The target is a band gap of 1.82 eV, within 0.10 eV, among 13 crystals of four elements. The band gap is obtained for one candidate at a time from PBEsol calculations in ABINIT.

For each candidate, the volume per atom has been obtained in earlier calculations. These values are as follows.

| candidate | structure | volume per atom (Å³) |
|---|---|---|
| NaTi2BiO6 | R3 | 11.6 |
| SrZrSO2 | P4/mmm | 17.5 |
| K2TeBrF6 | Fm-3m | 23.5 |
| HfTiPb2O6 | P4mm | 13.3 |
| Ba2TaBiO6 | P4/mmm | 15.7 |
| Ba2LiReO6 | Fm-3m | 13.1 |
| Ba2ScNbSe6 | Fm-3m | 26.7 |
| GaIn2Sb2P | P3m1 | 29.5 |
| MgZn3SeS3 | P3m1 | 20.8 |
| ScInSi2O7 | C2 | 11.7 |
| Sr2LiReO6 | I4/m | 12.0 |
| LuBi2IO4 | P4/mmm | 17.7 |
| Ga2In2Sb3P | Amm2 | 29.2 |

Within crystals of four elements, earlier results show a smaller band gap mostly accompanying a larger volume per atom, which guides the selection.

1. The search begins with HfTiPb2O6, which gives 2.45 eV.
2. This is too high, so a crystal with a larger volume per atom is taken next: SrZrSO2, whose volume per atom is 17.5 Å³. It gives 1.88 eV.

The result matches the target of 1.82 eV, so this is the crystal that was looked for.